### Band gap of Li2LuCl5 (I4/m) as a function of strain along [110] under uniaxial stress

For Li2LuCl5 (I4/m), the strain along [110] under uniaxial stress is varied until the band gap lies within 0.01 eV of 4.46 eV. The band gap at each setting is calculated with WC in SIESTA. Runs are available only at -2.25, -1.5, -0.75 and 0 %.

A first calculation at 0 % yields 4.53 eV.

A run at one limit of the range gave a value that is too high. The search can only move inward from there. Next comes −1.5 %, with a result of 4.46 eV. The search is complete after two runs, since this value is within the tolerance.